Using the unnamed code with r2SCAN, candidates from 12 crystals of three elements are calculated one by one until one has a basal-plane Drude plasma energy of 5.056 eV within 0.100 eV. Listed below is the Fermi velocity for each candidate, taken from earlier calculations.

```
candidate  structure  mean Fermi velocity (×10⁵ m/s)
AlCo2Mo       P4/mmm                           4.594
NiCu2Ag       P4/mmm                           5.021
CaCuO2        P4/mmm                           6.844
TaRuGe         P-6m2                           6.200
CoNiGe2       P4/mmm                           5.933
Ta2AlC           R3m                           6.111
NbWMo2        P4/mmm                           7.533
VAlC2           R-3m                           5.673
PtWMo2        P4/mmm                           6.262
ScTiN2          R-3m                           5.815
InNi2Cu       I4/mmm                           6.828
V2AlC           R-3m                           2.489
```

Earlier results for crystals of three elements show that those with a higher Fermi velocity mostly have a higher basal-plane Drude plasma energy. This guides the choice.

First up: CaCuO2, with a basal-plane Drude plasma energy of 5.319 eV.

Above target, so the search moves to a lower Fermi velocity: PtWMo2 at 6.262 ×10⁵ m/s gives 7.378 eV.

Against expectation, PtWMo2 lands further from the target. Clearly Fermi velocity alone does not decide, and the search continues. With the value too high, V2AlC is tried next for its lower Fermi velocity of 2.489 ×10⁵ m/s. Result: 3.985 eV.

That is too low, so a crystal with a higher Fermi velocity is next: AlCo2Mo, whose Fermi velocity is 4.594 ×10⁵ m/s. It gives 5.091 eV.

That matches the target of 5.056 eV, so this is the crystal the search was looking for. Total: four runs.